The task: find, among 11 crystals of three elements, one with an effective electron mass of 0.58 mₑ, to within 0.03 mₑ. Each candidate is calculated separately with r2SCAN in the unnamed code. Earlier calculations give the band gap of each candidate:

| candidate | structure | band gap (eV) |
|---|---|---|
| TaGaO4 | P2/c | 4.087 |
| AuBS2 | P3m1 | 0.306 |
| LiH2N | I-4 | 3.885 |
| BaIF | P4/nmm | 4.529 |
| ScAlO3 | R-3 | 5.037 |
| ZrCdN2 | P3m1 | 1.664 |
| Cr2CdS4 | spinel | 1.323 |
| Gd3GaO6 | Cm | 2.972 |
| Li3PO4 | Pnma | 6.697 |
| LiAsSe2 | R-3m | 1.104 |
| ZnCd4Te5 | Imm2 | 1.219 |

Earlier results for crystals of three elements show that a larger band gap mostly goes with a larger effective electron mass. This guides the choice.

For TaGaO4, the first candidate, the effective electron mass is 0.92 mₑ.

Too high. We move to a smaller band gap and pick Gd3GaO6, whose band gap is 2.972 eV. This gives 0.43 mₑ.

From a straight line through the two most recent points, a band gap of about 3.313 eV is expected to meet the target. Among those left, LiH2N (3.885 eV) is nearest, and its result is 0.56 mₑ.

The result is within the tolerance of the target. We have found the crystal.